Searching crystals of space group C2/m that contain iodine for a wanted value of band gap

The target was a band gap of 3.85 eV, with a tolerance of 0.10 eV, and the candidates were 9 crystals of space group C2/m that contain iodine. Each run used PBEsol in Quantum ESPRESSO and covered a single candidate.

Earlier calculations had given the formation energy for every candidate. These values are collected in the following table.

| candidate | formation energy (eV/atom) |
|---|---|
| CrAs4H12ICl2 | -0.13 |
| Cs6RbKI4Br4 | -1.79 |
| In2IBr | -0.67 |
| Bi4INO4 | -0.69 |
| CrP4H12ICl2 | -0.27 |
| Ca6As2PI3 | -1.52 |
| CrH12IN4Cl2 | -0.66 |
| RbK5I6 | -1.63 |
| Ca6AsP2I3 | -1.52 |

For crystals of space group C2/m that contain iodine, earlier results indicated that a higher formation energy mostly went with a smaller band gap. We used this to choose among the candidates.

The search started with CrP4H12ICl2. Its band gap was 1.11 eV.

The value lay below the target, so the search moved to a lower formation energy. For RbK5I6, with -1.63 eV/atom, the calculation gave 3.86 eV.

The result was within the tolerance of the target, which identified this crystal as the one sought.